Using SevenNet with SevenNet-0, we search for the pressure at which the lattice parameter b of Al2Ga3BN6 (Cm) equals 3.058 Å to within 0.002 Å. Keep in mind that runs are possible at 0, 2, 4 and 6 GPa and at no other settings.

Our starting point is 0 GPa. There the result is 3.079 Å.

The result is too high. Physics helps with the next choice here: pressure usually shortens the lattice parameters. Following this, we move to 2 GPa, which gives 3.068 Å.

A straight line through the last two runs reaches the target at about 3.8 GPa. The nearest setting available is 4 GPa, which gives 3.057 Å.

This is within the tolerance, so the search ends here.

All runs described above are summarised in the next table, in the order in which they were made.

| pressure (GPa) | b (Å) |
|---|---|
| 0 | 3.079 |
| 2 | 3.068 |
| 4 | 3.057 |